**Step by step: screening crystals that contain hafnium for their formation energy**

We want to find, among 9 crystals that contain hafnium, a crystal with a formation energy of −0.675 eV/atom, allowing 0.060 eV/atom either way. The formation energy is calculated for one candidate after another with LDA in SIESTA 5.4.2.

Before we start, it helps to look at the mean nearest-neighbour distance of each candidate, which is known from earlier calculations.

```
candidate     structure  mean nearest-neighbour distance (Å)
ZrHf3Se8          P-3m1                                2.638
Zr2Hf2N3            R3m                                2.231
HfIn2Cu2SnO8       Imm2                                2.039
SrHfBi2Sb4       P4/mmm                                3.219
Hf2Ti2TaN5          R3m                                2.159
Hf2Ti3N5         I4/mmm                                2.110
HfIrRu2O8          C2/m                                1.949
ZrHfCN              R3m                                2.270
HfTaCN             P3m1                                2.235
```

When we look at earlier results for crystals that contain hafnium, a larger mean nearest-neighbour distance tends to go with a higher formation energy. That gives us a sensible way to choose.

1. The first candidate is Hf2Ti3N5, and its formation energy comes out as −2.425 eV/atom.
2. Since the value falls short, we look for a larger mean nearest-neighbour distance. SrHfBi2Sb4 has 3.219 Å, and its result is −0.263 eV/atom.
3. We are above the target, so we go to ZrHf3Se8, whose mean nearest-neighbour distance of 2.638 Å is smaller. This gives −1.382 eV/atom.

The search is now finished, and it has not found the crystal we were after. From the rule behind the search and the values computed so far, the mean nearest-neighbour distance should fall between 2.638 Å and 3.219 Å. Checking the remaining candidates shows that none of them is in this range. The nearest result came from SrHfBi2Sb4, at −0.263 eV/atom.